This section seeks the pressure at which InNi2 (P6_3/mmc) attains a change in volume per atom of -1.16 %, to within 0.20 %, using r2SCAN as implemented in VASP. Calculations are available only at 2, 4, 6 and 8 GPa, so the answer can be given only in terms of these settings.

The first run, at 8 GPa, gives -4.50 %.

The opening run used a setting at the limit of the range, and its value turned out to be too low. This left only one side of the range open, so the search moved on to 6 GPa, where the value was -3.48 %.

The last two runs, joined by a straight line, suggest that the target lies at about 1.5 GPa. The next run therefore uses 2 GPa, the nearest setting available, and gives -1.24 %.

This falls within the tolerance around the target of -1.16 %, so the search closes after three runs.